## Screening crystals of space group Pm for a target formation energy

The task is to find, among 11 crystals of space group Pm, a crystal whose formation energy is -0.19 eV/atom, with a tolerance of 0.03 eV/atom. Each candidate is calculated in turn using PBE+D3(BJ) in VASP 6.6.1.

The table below lists the volume per atom of each candidate, taken from earlier calculations.

```
candidate     volume per atom (Å³)
TaWSe2S2                     19.39
Cd3HgSe4                     28.90
Bi2Sb2Te5Se                  31.76
TiVSe3S                      19.01
ZrTaW2Se5S3                  20.28
W3MoTe3Se4S                  21.17
TiW3Te3Se5                   21.58
VGaSe2S2                     19.46
Nb2W2Te2SeS5                 20.23
ReTeSe                       22.27
ZrSnSe2S2                    24.04
```

Since earlier results for crystals of space group Pm show the formation energy mostly to be higher when the volume per atom is larger, the candidates are chosen with this in mind. We start with ZrSnSe2S2. Its formation energy is -0.91 eV/atom. Since the value falls short of the target, the next candidate should have a larger volume per atom. This is Bi2Sb2Te5Se, at 31.76 Å³, which yields -0.20 eV/atom. This crystal is therefore the one we were looking for, and no further candidates need checking.